Finding a crystal with a given density of states near the Fermi level among crystals that contain titanium

Which of 10 crystals that contain titanium has a density of states near the Fermi level of 0.115 states/eV per atom, within 0.020 states/eV per atom? To answer this, the density of states near the Fermi level of one candidate after another is calculated with RPBE in SIESTA. The table below gives the mean nearest-neighbour distance of each candidate, taken from earlier calculations.

```
candidate         mean nearest-neighbour distance (Å)
TiCu2W (Pmm2)                                  2.6841
Ti2SiGe (C2/m)                                 2.6394
TiC (P6_3mc)                                   2.0614
Ti3PtSi4 (Pm)                                  2.4928
TiTaSi2 (Cmmm)                                 2.5941
ZrTiN2 (P4/mmm)                                2.2350
LaTi2BiO6 (R32)                                2.1245
TiAl2W (I4/mmm)                                2.7755
Ti2Ta2VN5 (I4mm)                               2.1168
Ti2P (P-62m)                                   2.5482
```

The search is guided by a trend seen in earlier results for crystals that contain titanium, where a larger mean nearest-neighbour distance mostly comes with a higher density of states near the Fermi level. Starting with TiCu2W, we obtain 0.818 states/eV per atom. As the result exceeds the target, we turn to a crystal with a smaller mean nearest-neighbour distance, namely Ti2Ta2VN5 (2.1168 Å), which yields 0.524 states/eV per atom. To bring the value down toward the target, we move to a smaller mean nearest-neighbour distance with TiC, whose mean nearest-neighbour distance is 2.0614 Å. Its result is 0.121 states/eV per atom. This crystal is therefore the one that was looked for, and the search ends here.